Among 14 crystals of space group P6_3/mmc, the one with a longitudinal speed of sound of 6.9 km/s, within 0.2 km/s, is sought. The longitudinal speed of sound is calculated for one candidate at a time with MACE-MPA-0 in MACE. Values of mean nearest-neighbour distance from earlier calculations are given below for all candidates.

```
candidate  mean nearest-neighbour distance (Å)
AlInCd2O5                                 2.07
Zn4Ga2O7                                  1.99
NbNi3                                     2.54
Si                                        2.37
LiCuSn                                    2.71
Mn3Si                                     2.47
Nb4Al3C6                                  2.11
Ru3Ge                                     2.67
Hf4Al3C6                                  2.16
YTaN2                                     2.26
Na2AgSn                                   3.05
RbGaTe2                                   3.08
Cs3CuO                                    3.07
CuScO2                                    1.91
```

Candidates were chosen with reference to earlier results for crystals of space group P6_3/mmc, which show that a larger mean nearest-neighbour distance mostly goes with a lower longitudinal speed of sound.

1. The calculation for Nb4Al3C6, chosen as the first candidate, gives 8.5 km/s.
2. This result is too high, so a crystal with a larger mean nearest-neighbour distance is taken next: Mn3Si, with a mean nearest-neighbour distance of 2.47 Å. It gives 5.2 km/s.
3. From a linear estimate, a mean nearest-neighbour distance of about 2.28 Å is expected to give the target. The calculation is therefore performed for YTaN2 (2.26 Å), the closest remaining candidate, giving 6.8 km/s.

As this value lies within the tolerance of the target, the search among the crystals was concluded with this candidate.